This search goes through 10 sheets that contain sulfur, one at a time, until one shows an electron affinity of 4.0 eV within 0.1 eV. Method: MS2 in GPAW. Structures were relaxed beforehand with PBE+D3(BJ). Known band gap of the candidates, taken from earlier calculations:

| candidate | form | band gap (eV) |
|---|---|---|
| HfSeS | 4 layers | 0.62 |
| Al2SeS | single layer | 2.41 |
| Sb2S3 | 2 layers | 0.56 |
| GaInSeS | 3 layers | 1.28 |
| SnS2 | parallel, S over a deeper S | 1.92 |
| GaS | 4 layers | 1.93 |
| WMoS4 | single layer | 1.81 |
| HfS2 | 2 layers | 1.38 |
| MoS2 | turned 180°, S over a hollow | 1.27 |
| InS | turned 180°, S over a hollow | 1.67 |

The choice follows earlier results for sheets that contain sulfur: those with a larger band gap mostly have a smaller electron affinity.

1. A first calculation for SnS2 gives 5.1 eV.
2. That is too high, so the next candidate should have a larger band gap: Al2SeS, with 2.41 eV, which gives 4.0 eV.

Found after two runs: this crystal is within the tolerance of the target value.